Aim of this series: the biaxial strain in the (010) plane giving Hf2NiCu (Amm2) a density of 11.825 g/cm³ within 0.010 g/cm³, found from runs with PET-OMat-S in UPET 0.3.1. Only the settings -0.8, 0, +0.8 and +1.6 % were available for runs.

Run 1 was made at -0.8 % and gave 12.021 g/cm³.

So far the result was too high. It is known that stretching a crystal usually lowers its density. On that basis 0 % was chosen next. It gave 11.953 g/cm³.

The last two results, joined by a straight line, put the target near +1.51 %. The next run was at +1.6 %, the closest available, and gave 11.822 g/cm³.

The search ended here, since the result was inside the tolerance. Total: three runs.